**Searching over share of I replaced by Cl for a target lattice parameter a in InI (single layer)**

For InI (single layer) I wanted the share of I replaced by Cl at which the lattice parameter a reaches 4.75 Å, within 0.03 Å. I searched for it with PBE calculations in CP2K 2026.2. Runs can be done at 0, 37.5, 50, 75 and 100 % and at no other setting.

The search began at 50 %, with a result of 4.82 Å. The value is too high, and one run alone does not show the direction. A second run at 37.5 % gave 4.85 Å. Following a straight line through the last two runs leads to about 79 %. The nearest available setting, 75 %, gave 4.69 Å. This search ended without a match. 50 % and 75 % are next to each other among the available settings, and their results enclose 4.75 Å, yet both fall outside the tolerance. I record 75 % as the closest, with 4.69 Å. Interpolating linearly between them puts the target at about 63 %.